## The biaxial strain in the (0001) plane that gives SiSn3 (P3m1) a chosen volume per atom

The target is a volume per atom of 31.22 Å³ for SiSn3 (P3m1), within 0.07 Å³. The setting to vary is biaxial strain in the (0001) plane. Each run uses PBE in VASP 6.6.1. The settings at which a calculation may be performed are restricted to -3, -2, -1 and 0 %.

At 0 %, the first run yields 32.20 Å³.

So far the result was too high. It is known that stretching a crystal usually gives it more volume. That pointed to −1 % as the next setting. The run gave 31.68 Å³.

The last two runs give a straight line. That line hits the target at roughly −1.9 %. So the next run is at −2 %. It yields 31.22 Å³.

This result is within the tolerance. In total the search used three runs.

Here are all the runs described above. They are listed in the order they were made.

| strain (%) | volume per atom (Å³) |
|---|---|
| 0 | 32.20 |
| −1 | 31.68 |
| −2 | 31.22 |